**A crystal with a specified elastic constant C12 from among crystals that contain yttrium**

The aim was to identify, among 10 crystals that contain yttrium, a crystal whose elastic constant C12 is 41 GPa to within 2 GPa, with each candidate calculated in turn by PBE in the unnamed plane-wave code. The formation energy of each candidate is known from earlier calculations and is listed in the following table.

```
candidate                 formation energy (eV/atom)
YTlO3 (R32)                                   -2.042
YAlP2 (P3m1)                                  -0.745
Y3In2N5 (R-3m)                                -0.892
Y3ScRh4 (Im-3m)                               -0.845
YAlO3 (cubic perovskite)                      -3.167
Y3ScAu4 (Im-3m)                               -0.843
YAlO3 (R32)                                   -3.076
YSc2GaN4 (R3m)                                -1.300
Y2ScAlN4 (R-3m)                               -1.468
YSc4N5 (R-3m)                                 -1.824
```

The choice among the candidates is guided by earlier results for crystals that contain yttrium, in which a higher formation energy mostly came with a lower elastic constant C12.

1. For the first candidate, Y3In2N5, the calculation gives 98 GPa.
2. Being too high, this led us to a candidate with a higher formation energy, namely YAlP2 (-0.745 eV/atom), for which the calculation gives 40 GPa.

The search therefore ends with this crystal, which is the one that was sought.